Among 12 crystals that contain zirconium, we look for one whose Debye temperature equals 179.53 K, within 10.00 K, calculating one candidate after another with SevenNet-l3i5 in SevenNet 0.13.0. For each candidate, earlier calculations supply the volume per atom, shown in the table that follows.

```json
[
  {"candidate": "ZrHf3TiN5 (Imm2)", "volume per atom (Å³)": 11.460},
  {"candidate": "ZrTi2VN4 (C2/m)", "volume per atom (Å³)": 10.065},
  {"candidate": "Ba3Zr2Nb2O12 (R-3m)", "volume per atom (Å³)": 15.123},
  {"candidate": "ZrCrN2 (P-6)", "volume per atom (Å³)": 10.960},
  {"candidate": "Ca4ZrO6 (R-3c)", "volume per atom (Å³)": 14.213},
  {"candidate": "BaNaZrTaO6 (F-43m)", "volume per atom (Å³)": 14.082},
  {"candidate": "Zr3Mn3Ir3Si2Ge (Imm2)", "volume per atom (Å³)": 14.704},
  {"candidate": "ZrHfSiN3 (P3m1)", "volume per atom (Å³)": 10.607},
  {"candidate": "ZrCr3N4 (R-3m)", "volume per atom (Å³)": 9.654},
  {"candidate": "Sc2ZrSiO7 (Cm)", "volume per atom (Å³)": 13.519},
  {"candidate": "La3ZrO (Pm-3m)", "volume per atom (Å³)": 26.273},
  {"candidate": "Ba2ZrRuO6 (Fm-3m)", "volume per atom (Å³)": 14.315}
]
```

The choice follows a trend in earlier results for crystals that contain zirconium: where the volume per atom is larger, the Debye temperature is mostly lower.

1. We start with ZrTi2VN4, which gives 709.83 K.
2. Too high, so we turn to La3ZrO, whose volume per atom of 26.273 Å³ is larger. It gives 184.50 K.

That identifies the crystal in question, which ends the search after two runs.